**Which of the crystals of three elements reaches the wanted bulk modulus**

This section follows a search through 12 crystals of three elements for a bulk modulus of 92.57 GPa, with a tolerance of 6.00 GPa, where each candidate was calculated in turn with MACE-MPA-0 in MACE 0.3.16. For each candidate, the mean nearest-neighbour distance is already known from previous calculations and is shown below.

| candidate | structure | mean nearest-neighbour distance (Å) |
|---|---|---|
| V4ZnC3 | P6_3/mmc | 2.1222 |
| Co3Ni8Pt | C2/m | 2.4941 |
| ErAlAu | half-Heusler | 2.8520 |
| GaCuO2 | R3m | 1.9163 |
| Zr4CoHg | I422 | 2.8142 |
| Ni3Sn2Bi2 | Cm | 2.6686 |
| NiRu2Si6 | Immm | 2.3595 |
| B5P4N | R3m | 1.8393 |
| AgAsS2 | R-3m | 2.6502 |
| Ga3In2P5 | R3m | 2.4369 |
| ErWO4 | Cmmm | 2.0358 |
| GaAlP2 | P3m1 | 2.3845 |

The choice of candidates was guided by a trend seen earlier for crystals of three elements: where the mean nearest-neighbour distance is larger, the bulk modulus is mostly lower. The first calculation, for Ga3In2P5, gives a bulk modulus of 72.44 GPa. Being too low, the result leads to NiRu2Si6, a candidate with a smaller mean nearest-neighbour distance of 2.3595 Å. Its calculation gives 174.50 GPa. A linear estimate based on the last two results suggests a mean nearest-neighbour distance of about 2.4216 Å. The nearest remaining candidate is GaAlP2, at 2.3845 Å, with a result of 87.43 GPa. This crystal meets the target within the tolerance and ends the search.